We want the share of Pb replaced by Hg that brings the lattice parameter a of PbTe (rock salt) to 6.10 Å, give or take 0.02 Å. Calculations with r2SCAN, run in VASP, are used to find it. Worth bearing in mind that runs are limited to 0, 25, 50, 75 and 100 %.

The first run, at 0 %, gives 6.54 Å. As the opening run used the end-most setting and the result was too high, the search can only go one way from here. 50 % gave 6.33 Å.

The value moved towards the target without reaching it, so we go further, to 75 %, and get 6.22 Å. The last step went the right way but not far enough, so the next run is at 100 %, further on. It gives 6.10 Å. Inside the tolerance, so no further runs are needed. Four runs in all.